The question here is which of 12 films with (110) faces that contain ruthenium reaches a surface energy of 2.58 J/m², give or take 0.04 J/m². We calculated the surface energy one candidate at a time, using PBE in VASP 6.6.1.

Here are the mean nearest-neighbour distances of all the candidates, as found in earlier calculations.

| candidate | crystal structure | film | mean nearest-neighbour distance (Å) |
|---|---|---|---|
| TiNbRu2(110) | Heusler | 4.4 Å | 2.56 |
| Fe2NiRu(110) | P4/mmm | 6.3 Å | 2.47 |
| NbAlRu2(110) | P4/mmm | 8.8 Å | 2.61 |
| RuSi(110) | CsCl type | 6.2 Å | 2.51 |
| NiRu(110) | P4/mmm | 16.5 Å | 2.56 |
| TiRu(110) | CsCl type | 13.1 Å | 2.62 |
| TaAlRu2(110) | P4/mmm | 6.6 Å | 2.61 |
| AlAgRhRu(110) | F-43m | 4.4 Å | 2.59 |
| Ni2RuSi6(110) | Immm | 9.5 Å | 2.35 |
| IrRu(110) | P4/mmm | 5.7 Å | 2.65 |
| Al2NiRu(110) | P4/mmm | 8.5 Å | 2.51 |
| Mn2RuSi(110) | F-43m | 4.1 Å | 2.49 |

Previous results for films with (110) faces that contain ruthenium suggest that the mean nearest-neighbour distance and the surface energy tend to rise together: a larger mean nearest-neighbour distance mostly means a higher surface energy. We let this guide our choice.

First we calculated IrRu(110): 3.09 J/m². This is higher than we want, so we went to TiNbRu2(110), whose mean nearest-neighbour distance of 2.56 Å is smaller. We get 2.07 J/m². The result is too low. NbAlRu2(110), with a mean nearest-neighbour distance of 2.61 Å, is a candidate with a larger mean nearest-neighbour distance, and it gives 2.21 J/m². This is lower than we want, so we went to TiRu(110), whose mean nearest-neighbour distance of 2.62 Å is larger. We get 2.56 J/m². So this is the crystal we were looking for.